Which of 11 crystals that contain gallium has a minimum direct gap of 1.569 eV, within 0.070 eV? We answer this by calculating the minimum direct gap of one candidate after another with PBE0@PBE in GPAW 26.7.0. Prior to these calculations, the structures were relaxed with rev-vdW-DF2.

The mean atomic mass of each candidate is already known and is listed below.

| candidate | structure | mean atomic mass (u) |
|---|---|---|
| GaB3As2N2 | Pmm2 | 35.00 |
| Ga2AsBr | R3m | 73.57 |
| Al3GaB2N6 | Cm | 21.36 |
| GaN | P-6m2 | 41.87 |
| Ga2PI | R3m | 74.33 |
| GaS | P6_3/mmc | 50.89 |
| Ga2Cd2O5 | P-3m1 | 49.36 |
| GaTe | P6_3/mmc | 98.66 |
| Ga2BiBr | R3m | 107.08 |
| Ga2PBr | R3m | 62.58 |
| Ga2PCl | R3m | 51.47 |

Earlier results for crystals that contain gallium link a higher mean atomic mass to a smaller minimum direct gap in most cases, and the candidates are chosen accordingly.

The calculation begins with Al3GaB2N6 and yields 4.127 eV.

Since the result exceeds the target, the next candidate has a higher mean atomic mass. This is Ga2BiBr (107.08 u), which gives 1.592 eV.

This crystal meets the target, and no further candidates are examined.